Search for the share of Sb replaced by P that brings the volume per atom of GaAlSb2 (Cm) to 27.72 Å³, within 0.50 Å³. The values are calculated with SevenNet-0 in SevenNet. Only the following settings are available: 0, 25, 50, 75 and 100 %.

A first calculation at 100 % yields 20.87 Å³. A value that is too low at an end setting leaves one direction open. The search takes that direction. 75 % gives 22.55 Å³.

Go further in the same direction. At 50 %, the result is 24.81 Å³. A straight line through the last two runs reaches the target at about 18 %. The nearest available setting is 25 %. It gives 27.47 Å³. That meets the tolerance, and the search stops after four runs.